Candidates come from a set of 10 crystals that contain cadmium, and PET-OMAD-S+D3(BJ) calculations in UPET 0.3.1 give the volume per atom of each in turn until one reaches 31.11 Å³, within 0.20 Å³. Below, each candidate appears with its known mean atomic mass.

```
candidate   structure  mean atomic mass (u)
ZnCd3Se4       Pmc2_1                 89.81
MgCdCl4          C2/m                 46.42
MgCd5Se6         P3m1                 88.35
Cd2SeS            R3m                 83.96
Ba2CdWO6        Fm-3m                 66.69
CdCl2        fluorite                 61.10
ZnCdHgS3         Imm2                 79.09
Cd4SeS3         P-43m                 78.10
MgZnCd2Te4      P-42m                103.11
KYCd2Cl8           Cm                 53.04
```

For crystals that contain cadmium, earlier results indicate that the mean atomic mass and the volume per atom mostly rise together. The search therefore picks candidates by their mean atomic mass. The search begins with Cd2SeS. Its volume per atom comes out at 25.59 Å³. This is too low, so the next candidate has a higher mean atomic mass: MgZnCd2Te4, at 103.11 u. It gives 31.15 Å³. With this result, the crystal matches the target, and the search finishes.